## Among crystals that contain indium, a crystal with the wanted elastic constant C12

We are looking among 12 crystals that contain indium for one with an elastic constant C12 of 22 GPa, to within 3 GPa. Each candidate is calculated separately with LDA in SIESTA.

The following table collects the mean nearest-neighbour distance of the candidates from earlier calculations.

| candidate | structure | mean nearest-neighbour distance (Å) |
|---|---|---|
| LiIn3P2Te2 | P-4m2 | 2.587 |
| In2BiP | P-4m2 | 2.661 |
| AlInP2 | P3m1 | 2.405 |
| GaInSb2 | R3m | 2.682 |
| In2SeS | P-3m1 | 2.584 |
| In2AsP | P-4m2 | 2.567 |
| In2BiAs | P-4m2 | 2.719 |
| InHgO | P4/mmm | 2.374 |
| Sc2InN3 | P-3m1 | 2.232 |
| InN | wurtzite | 2.149 |
| In2BiSb | P-4m2 | 2.836 |
| AlInPt | half-Heusler | 2.655 |

A useful guide for crystals that contain indium: in earlier results, a larger mean nearest-neighbour distance mostly came with a lower elastic constant C12. We choose candidates with this in mind.

1. The first candidate is In2BiP. Its elastic constant C12 comes out as 31 GPa.
2. That is too high, so next we take a crystal with a larger mean nearest-neighbour distance: GaInSb2, whose mean nearest-neighbour distance is 2.682 Å. It gives 33 GPa.
3. This goes against our rule of thumb: GaInSb2 took us away from the target. So the mean nearest-neighbour distance is only a rough guide, and the search goes on. To bring the value down we choose a larger mean nearest-neighbour distance: In2BiAs has 2.719 Å and gives 28 GPa.
4. Too high. The next candidate is In2BiSb, with a larger mean nearest-neighbour distance of 2.836 Å, and it gives 25 GPa.

Target reached: In2BiSb comes out at 25 GPa, close enough to 22 GPa.